At which biaxial strain in the (0001) plane does the density of Si3Ge3N8 (P-6) reach 4.25 g/cm³, within 0.01 g/cm³? Calculations with PBEsol in VASP answer this. Runs are possible only at -2, -1, 0, +1 and +2 %.

At -1 %, the first calculation gives 4.39 g/cm³.

So far the value is too high. It is known that stretching a crystal usually lowers its density. This points to +1 % as the next setting. The result is 4.25 g/cm³.

The result is close enough to the target. No further runs are needed.